At which pressure does the mean nearest-neighbour distance of ScInN2 (P4/mmm) reach 2.2802 Å, within 0.0009 Å? We answer this with calculations using PBE in Quantum ESPRESSO. Runs are available at 0, 1.5, 3 and 4.5 GPa and at no other settings.

The first run, at 0 GPa, gives 2.2973 Å. The value so far is too high. We know that pressure usually brings the atoms closer together, so the next setting to try is 1.5 GPa. It gives 2.2913 Å. Drawing a straight line through the last two results, we expect the target near 4.3 GPa. We run at 4.5 GPa, the closest setting we can use, and get 2.2800 Å. At 4.5 GPa we get 2.2800 Å, which meets the target. The search needed three runs.